The search is for a crystal among 10 crystals that contain yttrium whose maximum zone-centre phonon frequency without LO shift is 552.89 cm⁻¹, within 20.00 cm⁻¹. Candidates are calculated one at a time with LDA in GPAW. For each candidate the mean nearest-neighbour distance is already known from earlier work of this kind and appears in the table that follows.

| candidate | mean nearest-neighbour distance (Å) |
|---|---|
| Y3C2Br (P-3m1) | 2.513 |
| Y2Ni2SiTe (R3m) | 2.558 |
| YAu3 (Cu3Au type) | 3.002 |
| LiYTe2 (R-3m) | 2.966 |
| YRh (CsCl type) | 2.905 |
| Y3PbC (Pm-3m) | 2.602 |
| YScN2 (P4/mmm) | 2.314 |
| YGa2 (P6/mmm) | 2.630 |
| YZnPb (half-Heusler) | 2.835 |
| YSi2 (P6/mmm) | 2.563 |

Among crystals that contain yttrium, a larger mean nearest-neighbour distance has mostly gone together with a lower maximum zone-centre phonon frequency without LO shift in earlier results, and the choice of candidates follows this trend.

The calculation for the first candidate, YAu3, yields 154.83 cm⁻¹. The result is too low. The next candidate therefore has a smaller mean nearest-neighbour distance: YScN2, at 2.314 Å, which gives 537.46 cm⁻¹. With this result the search is complete after two runs, and this crystal is the one sought.